Finding the biaxial strain in the (001) plane at which TiO2 (I4_1/amd) reaches a target volume per atom

Which biaxial strain in the (001) plane gives TiO2 (I4_1/amd) a volume per atom of 11.60 Å³? We accept results within 0.02 Å³. The calculations use LAMMPS 22 Jul 2025 with Buckingham. The choice is limited to -1, 0, +1 and +2 %. A run at a setting in between is not possible.

We start at 0 %. The result is 11.34 Å³.

The last run gives a value that is too low. The next setting follows from the fact that stretching a crystal usually gives it more volume. It is +2 %, and it gives 11.59 Å³. This is close enough to 11.60 Å³. The search ends after two runs.